In this example we ask at which thickness of a film with (10-10) faces the mean nearest-neighbour distance of Mg2Pb (CdI2 type) reaches 3.024 Å, within 0.006 Å. We answer the question with calculations using r2SCAN in VASP 6.6.1. The calculations can be carried out only at the following settings: 5.9, 8.8, 11.7 and 14.7 Å.

We begin at 11.7 Å and obtain 3.043 Å. We are above the target, and from one result we cannot yet tell the direction. We therefore calculate at 14.7 Å as well, with the result 3.086 Å.

We moved in the wrong direction, so the next setting is 5.9 Å, on the other side. There we find 2.958 Å. The target lies between the results at 5.9 Å and 11.7 Å, so we next try 8.8 Å, which lies between them. It gives 3.026 Å. The result meets the target of 3.024 Å within the tolerance, and no further runs are needed.